## Search among crystals of space group Cm that contain carbon for a given density

We search 11 crystals of space group Cm that contain carbon for a density of 5.0 g/cm³, within 0.4 g/cm³. One candidate is calculated at a time, with PET-OMAD-S in UPET.

The table lists the mean atomic mass of each candidate. These values are already known.

| candidate | mean atomic mass (u) |
|---|---|
| Si4Ge4SnC | 53.4 |
| TaW3CN3 | 98.3 |
| Ta3WC2N2 | 97.3 |
| NbW3CN3 | 87.3 |
| Nb2V2CN3 | 42.7 |
| Ge3C2 | 48.4 |
| Ti7TaSiC3 | 48.3 |
| Si4Ge2C | 38.5 |
| HfNb5C3N3 | 60.1 |
| VW3CN3 | 82.1 |
| Si9C | 26.5 |

Among crystals of space group Cm that contain carbon, a higher mean atomic mass mostly goes with a higher density. Earlier results show this, and the search uses it.

The first candidate is Nb2V2CN3. Its density comes out as 7.3 g/cm³. Above the target, so we move to a lower mean atomic mass. Si9C has 26.5 u and gives 2.5 g/cm³. Linear estimate: a mean atomic mass of about 34.9 u. Nearest remaining candidate: Si4Ge2C (38.5 u). Result: 3.7 g/cm³. No crystal was found. The mean atomic mass of the wanted crystal is expected to lie between 38.5 u and 42.7 u, given the results and the rule that guided the search. None of the remaining candidates falls there. The nearest value came from Si4Ge2C: 3.7 g/cm³. The search used three runs in total.